Determination of the pressure that yields a prescribed lattice parameter a in LiBO2 (P2_1/c)

Calculations with PBEsol in VASP are used to find the pressure for which LiBO2 (P2_1/c) attains a lattice parameter a of 6.01 Å, to within 0.01 Å. The settings considered here are restricted to 0, 2, 4 and 6 GPa.

Starting at 4 GPa, the calculation gives 5.96 Å. Since the value is too low and the direction of change is not yet known, a second calculation is carried out at 2 GPa, yielding 5.92 Å. From a straight line through the two most recent results, the target is expected at about 6.5 GPa. The run is made at 6 GPa, the nearest available setting, and gives 6.01 Å. The target is thus reached within the tolerance, and the search was completed after three runs.